**Which of the crystals that contain hafnium has the wanted band gap**

Among 10 crystals that contain hafnium, we look for one with a band gap within 0.1 eV of 2.0 eV. Calculations with PBEsol in GPAW 26.7.0 are run for one candidate at a time. All crystal structures had first been relaxed with LDA, and the calculations start from these. Below, each candidate is listed with its mean atomic mass, which is known beforehand.

| candidate | structure | mean atomic mass (u) |
|---|---|---|
| HfTi2Pb3O9 | Cmmm | 69.3 |
| HfSi2N4 | R3m | 41.5 |
| Hf3SnO8 | Pmm2 | 65.2 |
| Hf2Ge2SeS | P4mm | 102.2 |
| SrCaHf2O6 | Amm2 | 58.1 |
| ZrHf3O8 | P2/m | 62.9 |
| Y2HfSiO7 | Cm | 45.1 |
| HfTiPb2O6 | P4/mmm | 73.7 |
| HfSiO4 | Cmmm | 45.1 |
| Hf3TiO8 | Pmm2 | 59.3 |

For crystals that contain hafnium, earlier results show that mean atomic mass and band gap mostly move in opposite directions: a higher mean atomic mass usually means a smaller band gap. The choice follows from this. We begin with ZrHf3O8. Its band gap comes out as 3.8 eV. This is too high, so the next candidate should have a higher mean atomic mass: Hf2Ge2SeS, with 102.2 u. It gives 0.0 eV. The result is below the target. We therefore turn to a crystal with a lower mean atomic mass, namely HfTiPb2O6 (73.7 u), and obtain 1.6 eV. From a straight line through the two latest results, we expect the target near a mean atomic mass of 66.6 u. The nearest remaining candidate is Hf3SnO8, with 65.2 u, which gives 2.8 eV. A linear estimate based on the last two results points to a mean atomic mass of about 70.9 u. We take HfTi2Pb3O9, whose mean atomic mass of 69.3 u is closest among those left, and get 2.0 eV. Since this result lies within the tolerance, this crystal is the one sought.